I sought the strain along [100] under uniaxial stress at which the transverse strain of CuAg (P4/mmm) comes to 0.8 % with a tolerance of 0.1 %, running EAM calculations in LAMMPS 22 Jul 2025 at several settings. The available data are limited to the settings -2, -1, +1 and +2 %.

The first run, at +2 %, gives -0.7 %. The search has so far produced a value that is too low. As a crystal that is stretched in one direction usually shrinks across it, the setting to try next is -1 %. Its result is 0.4 %. A linear estimate from the last two results places the target near -2.1 %. I therefore ran at -2 %, the closest setting available, which gives 0.7 %. This meets the target of 0.8 % within the tolerance, which concludes the search.